### A search by formation energy among crystals that contain aluminium

The task: among 11 crystals that contain aluminium, find a crystal with a formation energy of -3.12 eV/atom, within 0.07 eV/atom. GPAW with PBE calculates one candidate after another.

The table below lists the volume per atom of every candidate, taken from earlier calculations.

```
candidate           volume per atom (Å³)
AlFe (CsCl type)                    12.0
VZn4AlO8 (P2/m)                     10.5
MgZnAl4Se8 (F-43m)                  22.3
AlGaIn8Sb10 (Cm)                    34.8
LuAlO3 (I4/mcm)                     10.2
AlCu3 (Cu3Au type)                  12.6
AlBSbAs (P3m1)                      21.1
LiAl2Ni (Heusler)                   12.8
AlMo6Sn (Pm-3)                      16.1
Al3NiIrRu (P4mm)                    13.2
AlGa4Sb5 (Imm2)                     29.9
```

The choice follows a trend from earlier results for crystals that contain aluminium: those with a larger volume per atom mostly have a higher formation energy.

1. A first calculation for AlMo6Sn yields -0.09 eV/atom.
2. Too high, so we pick a crystal with a smaller volume per atom, namely LuAlO3 at 10.2 Å³. It yields -3.14 eV/atom.

This value meets the target of -3.12 eV/atom, so the search has found its crystal.